This search goes through 11 films that contain tin to find one with a surface energy of 0.132 J/m², within 0.030 J/m². The surface energy is calculated with PBE in CP2K 2026.2, one candidate at a time.

Before we start, let's look at the mean nearest-neighbour distance of each candidate, as found in earlier calculations.

| candidate | crystal structure | film | mean nearest-neighbour distance (Å) |
|---|---|---|---|
| KSn2AsBr2(11-20) | P-6m2 | 8.3 Å | 2.98 |
| HfSnO4(100) | Cmmm | 13.4 Å | 2.04 |
| SiSn2C(11-20) | P3m1 | 5.9 Å | 2.30 |
| HfSnS4(110) | Imma | 7.8 Å | 2.47 |
| HfSnSe4(001) | I4_1/a | 13.7 Å | 2.67 |
| SnTe(001) | rock salt | 12.8 Å | 3.00 |
| SnSiO4(010) | Cmmm | 9.7 Å | 1.87 |
| GeSnO4(100) | Cmmm | 12.9 Å | 1.94 |
| ZnSnAsP(010) | Cc | 8.2 Å | 2.45 |
| GeSn(100) | Fmmm | 5.5 Å | 2.72 |
| Sn2SeS(11-20) | R-3m | 6.3 Å | 2.86 |

Among films that contain tin, those with a larger mean nearest-neighbour distance have mostly shown a lower surface energy in earlier results. That rule guides the choice here.

First on the list is ZnSnAsP(010), which gives a surface energy of 0.583 J/m². The value lies above the target. A crystal with a larger mean nearest-neighbour distance is therefore next: KSn2AsBr2(11-20), whose mean nearest-neighbour distance is 2.98 Å. It gives 0.207 J/m². That is too high, so next is a crystal with a larger mean nearest-neighbour distance: SnTe(001), at 3.00 Å. It gives 0.132 J/m². Here we have found the crystal we wanted, after three runs.